Target: an elastic constant C12 of 186.11 GPa within 2.00 GPa, among 14 crystals that contain bismuth. Each candidate is calculated in turn with PBE in CP2K 2026.2. The mean nearest-neighbour distance of each candidate is known from earlier calculations:

| candidate | structure | mean nearest-neighbour distance (Å) |
|---|---|---|
| Sr6BiPN2 | Fm-3m | 2.81 |
| RuBiO3 | R3c | 2.14 |
| Ca3BiN | Pm-3m | 2.66 |
| Li6BiSb | R-3m | 2.86 |
| LaPtBi | half-Heusler | 3.03 |
| BiSe | rock salt | 3.09 |
| Ba3BiP | P6_3/mmc | 3.26 |
| Bi2TeO2 | I4/mmm | 2.60 |
| Li3Bi | Fm-3m | 2.94 |
| LaBi | rock salt | 3.33 |
| YPdBi | half-Heusler | 2.93 |
| LuPtBi | half-Heusler | 2.90 |
| Bi2SeO2 | I4/mmm | 2.56 |
| CuAuSnBi | P3m1 | 2.75 |

Among crystals that contain bismuth, those with a larger mean nearest-neighbour distance have mostly had a lower elastic constant C12 in earlier results, and the choice of candidates follows this. BiSe comes first and gives 26.78 GPa. Too low, hence a smaller mean nearest-neighbour distance. RuBiO3, at 2.14 Å, gives 185.28 GPa. With the result inside the tolerance of the target, this crystal is the one sought. The search took two runs.